The task is to find, among 9 crystals of space group P-4m2, the one with a lattice parameter a of 4.2929 Å within 0.0200 Å. Calculations with RPBE+D3 in GPAW treat the candidates one by one. For every candidate, the mean atomic mass is already known and appears in the table.

| candidate | mean atomic mass (u) |
|---|---|
| GaAlP2 | 39.66 |
| GaInAs2 | 83.60 |
| GaAlAs2 | 61.64 |
| Zn2SeS | 60.45 |
| Mg2SeS | 39.91 |
| GaInSb2 | 107.02 |
| MgHgI4 | 122.08 |
| Cd2SeS | 83.96 |
| GaInP2 | 61.62 |

For crystals of space group P-4m2, earlier results link a higher mean atomic mass to a larger lattice parameter a in most cases. The choice of the next candidate follows this trend.

The first result, for GaAlAs2, is 4.0489 Å.

The value is too low, so GaInSb2, with a higher mean atomic mass of 107.02 u, comes next and gives 4.5102 Å.

A linear estimate from the last two results places the target near a mean atomic mass of 85.64 u. The closest candidate left is Cd2SeS, at 83.96 u, which yields 4.2520 Å.

The search ends without a match. The results so far and the rule that guides the search place the wanted crystal at a mean atomic mass between 83.96 u and 107.02 u, but no untried candidate falls in that range. The closest result belongs to Cd2SeS, at 4.2520 Å.